We have 11 crystals of space group R3c that contain oxygen and want one whose lattice parameter a is 5.4502 Å, give or take 0.0300 Å. The lattice parameter a is calculated with LDA in Quantum ESPRESSO, one candidate at a time.

Below is the mean atomic mass for every candidate, known before the search starts.

| candidate | mean atomic mass (u) |
|---|---|
| MgSiO3 | 20.08 |
| GaBiO3 | 65.34 |
| MgTiO3 | 24.03 |
| NaBiO3 | 55.99 |
| MgHfO3 | 50.16 |
| GaInO3 | 46.51 |
| LiNbO3 | 29.57 |
| ScAlO3 | 23.99 |
| NaTaO3 | 50.39 |
| TiIrO3 | 57.62 |
| AlInO3 | 37.96 |

For crystals of space group R3c that contain oxygen, past results suggest that a larger lattice parameter a usually comes with a higher mean atomic mass. We pick candidates with that in mind.

The search opens with MgHfO3. Its lattice parameter a is 5.2123 Å.

Since we fell short, the next candidate is GaBiO3, whose mean atomic mass is higher at 65.34 u. It comes out at 5.4603 Å.

This crystal meets the target of 5.4502 Å, which completes the search.